**The strain along [110] under uniaxial stress required for a chosen volume per atom in ZrHfSiGeO8 (I-4m2)**

We wish to determine the strain along [110] under uniaxial stress for which ZrHfSiGeO8 (I-4m2) has a volume per atom of 11.477 Å³, allowing a tolerance of 0.010 Å³. Each trial is a calculation with PET-OMat-S, carried out in UPET. The search is restricted to the settings at which runs can be performed, namely -3, -1.5, 0, +1.5 and +3 %.

At +3 %, the initial run gives 11.621 Å³. As the value found so far is too high and stretching a crystal usually gives it more volume, the search continues with +1.5 %. The result at this setting is 11.573 Å³.

A straight line through the last two runs reaches the target at about -1.5 %. The nearest available setting is -1.5 %, which gives 11.474 Å³. At -1.5 % we obtain 11.474 Å³, which is within the required tolerance of the target. This concludes the search after three runs.